# Finding the strain along [110] under uniaxial stress that gives ScInN2 (P4/mmm) a chosen density

For ScInN2 (P4/mmm), the density depends on the strain along [110] under uniaxial stress. We look for the setting that gives 6.589 g/cm³, within 0.004 g/cm³, using SevenNet-l3i5+D3(BJ) in SevenNet. The choice is restricted. Runs are possible at -3, -2, -1 and 0 %, and not at values in between.

At 0 %, the starting point, the value comes out as 6.499 g/cm³.

Here the result is too low. Since stretching a crystal usually lowers its density, we can tell where to look rather than guess. The next run uses -1 %, and it yields 6.530 g/cm³.

The last two runs define a straight line. It meets the target at about -2.9 %, so we take the nearest setting, -3 %. The result is 6.588 g/cm³.

The result lies within the tolerance, so no further runs are needed.